The target is a mean nearest-neighbour distance of 1.9515 Å for TiSiC2 (P6_3mc), with a tolerance of 0.0010 Å. The setting varied is the strain along [0001] under uniaxial stress. Each run uses PBE in Quantum ESPRESSO. Only the settings -3, -1.5, 0, +1.5 and +3 % were available for the runs.

A first calculation at 0 % returns 1.9397 Å.
The result so far is too low. It is known that stretching a crystal usually moves its atoms apart. The next run therefore uses +1.5 %. It gives 1.9490 Å.
The direction was right, but the step was too small. A run at +3 % goes further and yields 1.9543 Å.
Neither +1.5 % nor +3 % gives a result within the tolerance. Their results lie on opposite sides of the target of 1.9515 Å. The closest value is 1.9490 Å, from +1.5 %. Linear interpolation between them gives approximately +2.2 %.